**Which of the films that contain germanium has the wanted electron affinity**

An electron affinity of 4.074 eV, within 0.100 eV, is sought among 9 films that contain germanium. The electron affinity of each candidate is obtained separately from an MS2 calculation in GPAW 26.7.0. All structures were first relaxed with PBE, and the properties were then calculated on those geometries.

Earlier calculations give the band gap of each candidate, as listed in the table below.

```
candidate     crystal structure                               film  band gap (eV)
Ge4Cl(0001)                   –  13 Å, H-capped, Cl at the surface          0.376
Cs2GeF6(110)              Fm-3m                             13.0 Å          6.329
Ge4Br(0001)                   –  13 Å, H-capped, Br at the surface          0.355
Si2Ge(100)                 C2/m                   11.8 Å, H-capped          1.430
NaAlGe(100)              P4/nmm                              4.2 Å          0.375
TiGe2O6(001)                 C2                             17.6 Å          4.281
GeO2(001)              P4_2/mnm                              7.3 Å          0.738
Ge4F(0001)                    –   13 Å, H-capped, F at the surface          0.347
Ge4H(0001)                    –   13 Å, H-capped, H at the surface          0.450
```

Earlier results for films that contain germanium point to a tendency for the electron affinity to be smaller when the band gap is larger, and the search makes use of this.

The first candidate is GeO2(001), with a calculated electron affinity of 6.610 eV. That is too high, so a crystal with a larger band gap is chosen next: TiGe2O6(001), whose band gap is 4.281 eV. It gives 4.044 eV. With this the result falls inside the tolerance, which identifies the crystal that was looked for.